Control of the density of Co3Rh (P-6m2) by pressure

The aim was to find the pressure that brings the density of Co3Rh (P-6m2) to 10.45 g/cm³, within 0.04 g/cm³. The calculations used PBEsol in VASP. The calculations are limited to 0, 5, 10 and 20 GPa.

The initial run at 0 GPa resulted in 10.27 g/cm³.

So far the result is too low. It is known that pressure raises the density. The search therefore moves to 5 GPa. There the value is 10.47 g/cm³.

This meets the tolerance. In total, the search required two runs.

Interpolating between the runs, exactly 10.45 g/cm³ would be reached at about 4.50 GPa.